Share of C replaced by B required for a target lattice parameter a in Ti2Ta2NbC5 (C2/m)

Target: a lattice parameter a of 10.4188 Å for Ti2Ta2NbC5 (C2/m), to within 0.0020 Å. Variable: share of C replaced by B. Calculations: PET-OMat-S, UPET. Calculations are available only at 0, 6.67, 10 and 20 %.

The first run, at 6.67 %, gives 10.4137 Å. This is too low. The direction of the dependence is not yet known, so a second run is made at 0 %. It gives 10.3965 Å. By a linear estimate from the two latest runs, the target lies at about 8.6 %. The run is made at 10 %, the nearest possible setting, and gives 10.4218 Å. Between the adjacent settings 6.67 % and 10 % the result passes the target 10.4188 Å, but neither value is within the tolerance. The nearest result belongs to 10 % and is 10.4218 Å. Interpolating linearly, the target would be reached at about 8.8 %.